At what thickness of a film with (010) faces does Ta3CN2 (Cm) have a density of states near the Fermi level of 0.452 states/eV per atom, within 0.020 states/eV per atom? Calculations with r2SCAN in the unnamed code answer this. The data cover the settings 4.4, 5.9, 7.4 and 8.9 Å and no others.

Starting at 4.4 Å yields 0.799 states/eV per atom.

Too high a value at the very first setting, which lies at one end of the range, leaves settings on one side only. Of these, 7.4 Å is tried next and gives 0.463 states/eV per atom. Here the result is close enough to 0.452 states/eV per atom to fall within the tolerance, which ends the search.